Finding a crystal with a given density of states near the Fermi level among crystals that contain hafnium

Goal: a density of states near the Fermi level of 0.32 states/eV per atom (tolerance 0.02 states/eV per atom) among 12 crystals that contain hafnium. Method: vdW-DF-cx in VASP 6.6.1, one candidate per run. The geometries come from a prior relaxation with r2SCAN.

I list the candidates with their mean atomic mass, which was available before the search.

| candidate | structure | mean atomic mass (u) |
|---|---|---|
| HfN | rock salt | 96.2 |
| HfB2 | P6/mmm | 66.7 |
| HfTa2C3 | I4/mmm | 96.1 |
| Sr2HfRuO6 | C2/m | 55.1 |
| HfCoCu2Se4 | I-42m | 85.0 |
| Hf2TiC3 | I4/mmm | 73.5 |
| HfAl | Cmcm | 102.7 |
| ZrHfTa2Si2 | Fmm2 | 114.6 |
| Hf2CN | C2/m | 95.7 |
| HfTiCrN3 | Imm2 | 53.4 |
| HfN | zinc blende | 96.2 |
| Hf4N3 | I4/mmm | 108.0 |

For crystals that contain hafnium, earlier results show that a higher mean atomic mass mostly goes with a higher density of states near the Fermi level, and I choose the next candidate on that basis. My first calculation was for Hf2TiC3. It gave 0.14 states/eV per atom. To bring the value up, I picked HfN (zinc blende), with a higher mean atomic mass (96.2 u), and got 0.32 states/eV per atom. This crystal is the one I was looking for.